This entry identifies which of 15 crystals of space group Pnma has a maximum atomic spin moment of 3.7 μB, within 0.1 μB. It calculates the maximum atomic spin moment for one candidate at a time with PBEsol in the unnamed code. Earlier calculations give the volume per atom of each candidate, as the following table lists.

```
candidate,volume per atom (Å³)
GdScO3,12.30
LuCrO3,10.45
CaRuO3,11.09
MnB,8.07
V2GeO4F2,11.21
BaFe2Se3,22.70
Co2Si,10.25
VInO3,10.65
VO2,10.41
CrInO3,10.41
NaMnPO4,11.78
MnPd2,14.21
MnP,11.44
Ni2GeO4F2,10.23
MnInO3,10.65
```

In earlier results for crystals of space group Pnma, the maximum atomic spin moment is mostly larger when the volume per atom is larger. The candidates are chosen with this in mind. A calculation for CaRuO3, the first candidate, gives a maximum atomic spin moment of 0.6 μB. That is too low, so the next candidate has a larger volume per atom: MnPd2, with a volume per atom of 14.21 Å³. It gives 3.7 μB. The crystal therefore fits the target, which ends the search.